At what strain along [11-20] under uniaxial stress does the volume per atom of LaZnAg (P-6m2) come to 24.88 Å³, within 0.01 Å³? The runs below, done with RPBE in VASP, answer this. I should say that runs are possible at -1, 0, +1 and +2 % and at nothing in between.

The first setting tried was 0 %, and it gave 24.92 Å³. The value so far is too high. Since stretching a crystal usually gives it more volume, the next setting belongs on the side that corrects this, so I tried -1 %, which gives 24.88 Å³. This result is close enough to 24.88 Å³, so no further runs are needed. The search took two runs in total.